Which of 10 crystals that contain arsenic has a minimum direct gap of 0.50 eV, within 0.09 eV? The minimum direct gap is calculated for one candidate at a time with SCAN in VASP 6.6.1. From earlier calculations, the formation energy of every candidate is already known, as listed below.

| candidate | structure | formation energy (eV/atom) |
|---|---|---|
| NaAsCO | R3m | -0.433 |
| BaNbAsO6 | P312 | -2.464 |
| Ga3InAs4 | P-4m2 | -0.345 |
| ZnBeSn2As4 | I-42m | -0.207 |
| AlGa2In3As6 | P31m | -0.347 |
| NbPbAsO6 | P312 | -1.931 |
| Al2SbAs | Pmn2_1 | -0.379 |
| In4BAsP4 | Imm2 | -0.085 |
| In2AsP | Pmn2_1 | -0.318 |
| Al2BAsP2 | I-4m2 | -0.340 |

In earlier results for crystals that contain arsenic, those with a higher formation energy were mostly the ones with a smaller minimum direct gap. This is used to pick the next candidate.

A first calculation, for In4BAsP4, yields a minimum direct gap of 0.29 eV.

For ZnBeSn2As4, chosen for its lower formation energy of -0.207 eV/atom after a result that was too low, the calculation gives 0.41 eV.

This is the crystal that was looked for, and the search ends here.